**Finding the biaxial strain in the (001) plane that gives Al3Cu4PtRu4 (Cm) a target volume per atom**

The target here is a volume per atom of 13.17 Å³ for Al3Cu4PtRu4 (Cm), accepted within 0.02 Å³. Runs at different values of the biaxial strain in the (001) plane are calculated with MACE-MPA-0 in MACE until one meets it. Runs are available only at the following settings: -2, -1, 0, +1 and +2 %.

Starting at 0 %, the calculation returns 13.37 Å³.

A result that is too high can be corrected with a known relation, namely that stretching a crystal usually gives it more volume. Following it, the search continues at -1 %, which gives 13.26 Å³.

The last two results define a straight line that reaches the target at about -1.8 %. Since the closest setting available is -2 %, the next run uses it and gives 13.16 Å³.

This result is within the tolerance, so the search ends here.